# Thickness of a film with (001) faces and the work function of HfNi (Cmcm)

At which thickness of a film with (001) faces does the work function of HfNi (Cmcm) reach 4.110 eV, within 0.003 eV? Calculations with PBEsol in VASP 6.6.1 answer this. The calculations can be done at 6, 8, 10 and 12 Å only.

The search begins at 10 Å, with a result of 4.118 eV. This value is too high. With only one run, the direction is open. A second run at 12 Å gives 4.120 eV.

The last step went the wrong way. So the next run is at 8 Å, on the other side. It gives 4.111 eV. This meets the target of 4.110 eV within the tolerance. The search ends after three runs.